### Finding a given ionisation energy among films with (110) faces

Which of 9 films with (110) faces has an ionisation energy of 5.8 eV, within 0.1 eV? I calculated the ionisation energy for one candidate at a time, using PBEsol in VASP 6.6.1. These values rest on structures relaxed with PBE.

The band gap for each candidate, from earlier calculations:

| candidate | crystal structure | film | band gap (eV) |
|---|---|---|---|
| AlHO2(110) | Pnma | 4.1 Å | 3.923 |
| GeSnO4(110) | I4_1md | 9.4 Å | 1.497 |
| GeSn(110) | zinc blende | 4.4 Å, H-capped | 1.393 |
| AlN(110) | zinc blende | 4.7 Å | 1.548 |
| NbBO4(110) | I4_1/amd | 4.4 Å | 2.381 |
| MgSnPb4S6(110) | P2/m | 10.8 Å | 0.627 |
| Si5Te2S8(110) | – | 10 Å, Te at the surface | 1.627 |
| Mg2As2O7(110) | C2/m | 15.5 Å | 3.180 |
| AlP(110) | zinc blende | 15.6 Å | 1.164 |

Among films with (110) faces, a larger band gap has mostly gone with a higher ionisation energy in earlier results. That guided the choice here. First candidate: AlN(110), giving 5.2 eV. Too low. I moved to a larger band gap with NbBO4(110) (2.381 eV), which gives 7.8 eV. The last two results give a linear estimate of about 1.740 eV for the band gap. Among the remaining candidates, Si5Te2S8(110) is nearest at 1.627 eV. It gives 5.8 eV. This is the crystal I was looking for, so the search ends here.